### Selecting from films with (10-10) faces by maximum atomic spin moment

Aim: among 16 films with (10-10) faces, find one with a maximum atomic spin moment of 1.8 μB, within 0.1 μB. Candidates are calculated one by one with PBE in GPAW 26.7.0.

Earlier calculations give the following density of states near the Fermi level for the candidates.

```
candidate           crystal structure                     film  DOS within 0.2 eV of the Fermi level (states/eV per atom)
CrTe(10-10)                 NiAs type                   10.7 Å                                                      0.457
Ta3V2N5(10-10)                      –    8 Å, V at the surface                                                      0.443
Mn3Bi2P(10-10)                      –   11 Å, P at the surface                                                      0.497
NbMnAs2(10-10)                  P-3m1                    6.2 Å                                                      0.582
CoAg(10-10)                      R-3m                    5.5 Å                                                      1.220
Ti9Nb2(10-10)                       –  14 Å, Nb at the surface                                                      1.244
FeCo4(10-10)                        –  11 Å, Fe at the surface                                                      0.988
MnSb(10-10)                 NiAs type                   10.6 Å                                                      0.563
Co4Rh(10-10)                        –  11 Å, Rh at the surface                                                      1.009
Fe2Ni(10-10)                    P-3m1                    3.5 Å                                                      1.201
MnCdTe2(10-10)                  P-3m1                    7.3 Å                                                      0.379
CoRu3(10-10)                        –   9 Å, Co at the surface                                                      1.288
Ti2CrN3(10-10)                  P-3m1                    5.2 Å                                                      0.448
MnZnTe2(10-10)                      –  11 Å, Te at the surface                                                      0.347
Cr3Ge3Te4S2(10-10)                  –   11 Å, S at the surface                                                      0.353
NiPt(10-10)                      R-3m                    4.7 Å                                                      1.770
```

The choice of candidate relies on earlier results for films with (10-10) faces, in which a higher density of states near the Fermi level mostly came with a smaller maximum atomic spin moment.

For MnSb(10-10), calculated first, the result is 3.3 μB. The result is too high. The next candidate is Fe2Ni(10-10), with a higher density of states near the Fermi level of 1.201 states/eV per atom. It gives 2.8 μB. Since the value is above the target, NiPt(10-10) follows, with its higher density of states near the Fermi level of 1.770 states/eV per atom. It gives 0.9 μB. Since the value is below the target, CoRu3(10-10) follows, with its lower density of states near the Fermi level of 1.288 states/eV per atom. It gives 1.6 μB. The last two results, joined by a straight line, place the target near a density of states near the Fermi level of 1.150 states/eV per atom. Of the remaining candidates, CoAg(10-10) (1.220 states/eV per atom) is closest. Result 1.8 μB. That matches the target within tolerance. The search ends with this crystal.